## Biaxial strain in the (001) plane as a control on the density of NiSi (Pnma)

The aim here is to find the biaxial strain in the (001) plane at which NiSi (Pnma) attains a density of 5.884 g/cm³, to within 0.004 g/cm³. The density is computed with MACE-MPA-0 in MACE 0.3.16. Calculations are available only at the following settings: 0, +0.5, +1 and +1.5 %.

Starting at 0 %, the result is 5.966 g/cm³. The current value is too high, and the physics offers a clear guide here: stretching a crystal usually lowers its density. Following this, the search turns to +1 %, where the value is 5.911 g/cm³. A linear estimate from the last two results places the target near +1.49 %. We therefore run at +1.5 %, the closest available setting, and obtain 5.885 g/cm³. This meets the target of 5.884 g/cm³ within the tolerance, which concludes the search after three runs.